We want the lattice parameter a of Cd4TeSe3 (Cm) to come to 16.1805 Å, give or take 0.0200 Å, and we look for the share of Te replaced by S that does this. Each run is a PET-OMat-S calculation in UPET 0.3.1. Our choice is restricted to 0, 33.3, 66.7 and 100 %, because these are the only settings at which a run can be done.

The first run, at 33.3 %, gives 16.3447 Å.

Too high. With only one point we do not yet know which way to move, so we run at 100 % and get 16.0355 Å.

Drawing a straight line through the last two points, we expect the target at about 69 %. At 66.7 %, the nearest setting we can use, the result is 16.1877 Å.

This is close enough to 16.1805 Å, so the search is complete after three runs.